## Screening crystals of space group Pm that contain arsenic by band gap

We search 12 crystals of space group Pm that contain arsenic for a band gap of 0.9 eV, within 0.1 eV. Candidates are calculated one by one with mBJ in VASP 6.6.1. Before these calculations, each structure was relaxed with PBE. The candidates and their known mean atomic mass are as follows.

| candidate | mean atomic mass (u) |
|---|---|
| GaIn5As6 | 91.1 |
| GaAl3As4 | 56.3 |
| GaIn5As4P2 | 83.8 |
| AlInSbAs | 84.6 |
| Al3InAs4 | 61.9 |
| AlGa2BAs4 | 59.6 |
| ScAlGa2As4 | 63.9 |
| Al2Ga2AsP3 | 45.2 |
| Al3BAs4 | 48.9 |
| AlGa2InAs4 | 72.6 |
| Ga4SbAs2P | 72.7 |
| GaIn3As4 | 89.2 |

In crystals of space group Pm that contain arsenic, a higher mean atomic mass tends to come with a smaller band gap. Earlier results show this, and it steers the next pick.

1. The first calculation, for AlGa2BAs4, gives a band gap of 1.1 eV.
2. Since the value is too high, the next candidate has a higher mean atomic mass. That is ScAlGa2As4, with 63.9 u. Its result is 1.4 eV.
3. The result for ScAlGa2As4 moved away from the target, against the rule of thumb. So mean atomic mass is not all that counts. The search goes on. We need to come down, so we choose Ga4SbAs2P, whose mean atomic mass is higher, at 72.7 u. This gives 0.5 eV.
4. Assuming a straight line through the last two results, the target lies at a mean atomic mass of about 68.8 u. We pick AlGa2InAs4, whose mean atomic mass of 72.6 u is closest, and get 0.9 eV.

So this crystal is the one. The search took four runs.